Among 11 crystals of space group P3m1 that contain bromine, the one with a maximum zone-centre phonon frequency without LO shift of 176 cm⁻¹, within 7 cm⁻¹, is sought. The maximum zone-centre phonon frequency without LO shift is calculated with PBEsol in VASP for one candidate at a time. Below, each candidate is listed with its volume per atom from earlier calculations.

| candidate | volume per atom (Å³) |
|---|---|
| Au2BrCl | 24.5 |
| Cd2SbBr | 34.1 |
| LiCuBrCl | 20.9 |
| CuAgBrCl | 23.3 |
| Cu2BrCl | 20.2 |
| Zn2AsBr | 24.9 |
| LuCuBrN | 17.7 |
| Li2BrCl | 22.3 |
| LiCrPBr | 17.4 |
| Cu2AsBr | 19.7 |
| Ag2BrCl | 27.1 |

In earlier results for crystals of space group P3m1 that contain bromine, the maximum zone-centre phonon frequency without LO shift is mostly lower when the volume per atom is larger. The selection of candidates is based on this.

The first candidate is Cu2AsBr, for which a maximum zone-centre phonon frequency without LO shift of 287 cm⁻¹ is obtained. The last result exceeds the target. A candidate with a larger volume per atom is therefore calculated: Au2BrCl (24.5 Å³), which yields 288 cm⁻¹. Contrary to expectation, Au2BrCl gives a value further from the target. This indicates that the volume per atom is not all that counts, and further candidates are considered. A larger volume per atom is sought in the next candidate because the last result lies above the target. This leads to Ag2BrCl, with 27.1 Å³, which gives 189 cm⁻¹. This result is above the target, so a crystal with a larger volume per atom is taken next: Cd2SbBr, whose volume per atom is 34.1 Å³. It gives 176 cm⁻¹. The search ends here, since this crystal reaches the target of 176 cm⁻¹ within the tolerance after four runs.